Effect of biaxial strain in the (001) plane on the volume per atom of Ga2SbP (P-4m2)

This section determines, by PBE calculations in VASP 6.6.1, the biaxial strain in the (001) plane for which the volume per atom of Ga2SbP (P-4m2) is 25.83 Å³, within 0.07 Å³. Results may be obtained at -2.4, -1.2, 0, +1.2 and +2.4 %, but not at intermediate or other settings.

The first run, at 0 %, gives 25.16 Å³. At this stage the result was too low. It is known that stretching a crystal usually gives it more volume. Accordingly, the search moved to +2.4 %, where the calculated value was 25.86 Å³. As this is within the tolerance of the target value, no further runs were made. The search required two runs. By interpolation between the calculated points, the setting for exactly 25.83 Å³ is about +2.30 %.